In this example, runs with PBEsol in Quantum ESPRESSO are made at different settings of strain along [001] under uniaxial stress until the volume per atom of Bi2SeO2 (I4/mmm) lies within 0.02 Å³ of 18.21 Å³. For this question, the available settings are -2.4, -1.6, -0.8 and 0 % only.

At -1.6 %, the starting point, the result is 18.09 Å³. So far the value is too low. It is known that stretching a crystal usually gives it more volume. The search therefore moves to -0.8 %, with the result 18.18 Å³. The value moved toward the target without reaching it, so we continue to 0 %. The result is 18.26 Å³. The target of 18.21 Å³ falls between the results of two adjacent settings, -0.8 % and 0 %. Both miss the tolerance. The nearer result belongs to -0.8 % and is 18.18 Å³. On a straight line between the two results, the target is reached at about -0.50 %.